The goal is a density of 8.50 g/cm³ for Cu5AuSn6 (C2/m), within 0.03 g/cm³, by adjusting the biaxial strain in the (010) plane. The runs below were done with PBE in VASP. Only the following settings can be run: -3, -1.5, 0, +1.5 and +3 %.

A first run at -1.5 % comes out at 8.58 g/cm³. The value so far is too high. Since stretching a crystal usually lowers its density, the next setting to try is +1.5 %, which gives 8.34 g/cm³. Fitting a straight line to the last two runs gives roughly -0.5 %. Taking the nearest available setting, 0 %, the result is 8.45 g/cm³. The search ends without a match. Settings -1.5 % and 0 % are neighbours, and their results bracket 8.50 g/cm³, yet both fall outside the tolerance. Of the two, 0 % comes closest at 8.45 g/cm³. Interpolating linearly between them puts the target at roughly -0.6 %.

For reference, the table below lists every run from above in the order they were run.

| strain (%) | density (g/cm³) |
|---|---|
| -1.5 | 8.58 |
| 1.5 | 8.34 |
| 0 | 8.45 |